### Density of Ni2Cu4Pt (R3m) as a function of strain along [0001] under uniaxial stress

The aim is to find the strain along [0001] under uniaxial stress at which the density of Ni2Cu4Pt (R3m) reaches 10.891 g/cm³, within 0.010 g/cm³. This is determined with PBE calculations in VASP. Runs are available at -1, 0, +1 and +2 % and at no intermediate or further settings.

The run at 0 % is the first and gives 10.869 g/cm³. Because stretching a crystal usually lowers its density, a value that is too low indicates which side to search. The next setting was -1 %, and the result was 10.924 g/cm³. Since -1 % and 0 % are neighbours and their results bracket 10.891 g/cm³ without either falling within the tolerance, no setting satisfies the search. The nearest result, 10.869 g/cm³, belongs to 0 %. By linear interpolation the target would be reached at about -0.4 %.